### Tuning the surface energy of Ni2Ge (Pnma) by thickness of a film with (001) faces

Using PET-OMat-S in UPET, we looked for the thickness of a film with (001) faces at which the surface energy of Ni2Ge (Pnma) comes to 1.520 J/m², allowing a deviation of 0.005 J/m². Calculations are available only at 3.6, 7.3, 10.9 and 14.5 Å, so the answer is limited to these settings.

The first run, at 7.3 Å, gives 1.606 J/m². The value is above the target, but a single run gives no direction, so we tried 10.9 Å next and obtained 1.620 J/m².

The value moved away from the target, and the next run was therefore at 3.6 Å, on the opposite side. It gives 1.519 J/m². This is within the tolerance, which ends the search after three runs.